For CdSe (zinc blende), we search for the pressure that brings the lattice parameter a to 6.025 Å within 0.007 Å. Each run is an LDA calculation in CP2K. Only the settings 0, 1, 2, 3 and 4 GPa can be computed, and the search is restricted to these values.

The first run, at 0 GPa, gives 6.039 Å. The result so far is too high, and pressure usually shortens the lattice parameters. On that basis the search continues with 2 GPa, which returns 5.973 Å. The runs at 0 GPa and 2 GPa fall on either side of the target. We therefore run at 1 GPa, between them, and get 6.005 Å. The search ends without a match. The target of 6.025 Å falls between the results for 0 GPa and 1 GPa, which are neighbours among the available settings, yet both miss it by more than the tolerance. Of the two, 0 GPa comes closest at 6.039 Å. Interpolating linearly, the target would be reached at about 0.4 GPa.